Exercise: choosing from crystals of four elements by effective electron mass

Out of 13 crystals of four elements, the aim was to find one with an effective electron mass of 2.266 mₑ, allowing 0.080 mₑ. Candidates were calculated one after another with r2SCAN in VASP. We took the crystal structures as previously relaxed with PBE.

Earlier calculations had given the band gap for every candidate. These values are collected in the following table.

```
candidate	structure	band gap (eV)
Mg2SiSnO6	R3	4.046
LiAgSO4	P6_3	3.192
AgMo2BiO8	I-4	2.350
YTaSi2O8	I-4m2	3.762
LuY2ScO6	R3	5.189
Al2Ga2As3P	Cm	1.301
TiSnPb2O6	Fm-3m	3.024
AlGaPN	Pmc2_1	1.117
SiGe2SnO8	P2	2.481
CaZrSO2	P4/mmm	2.394
Al3As2PO12	C2	4.736
LuScSi2O7	C2	5.234
ZrSiGeO6	P2	4.955
```

For crystals of four elements, earlier results indicated that a larger band gap mostly went with a larger effective electron mass. We used this to choose among the candidates.

The first candidate was Mg2SiSnO6, whose effective electron mass came out as 0.388 mₑ. Since the value was below the target, the search moved to a larger band gap with LuY2ScO6, at 5.189 eV, which gave 0.700 mₑ. The value lay below the target, so the search moved to a larger band gap. For LuScSi2O7, with 5.234 eV, the calculation gave 2.215 mₑ. The result was within the tolerance of the target, which identified this crystal as the one sought.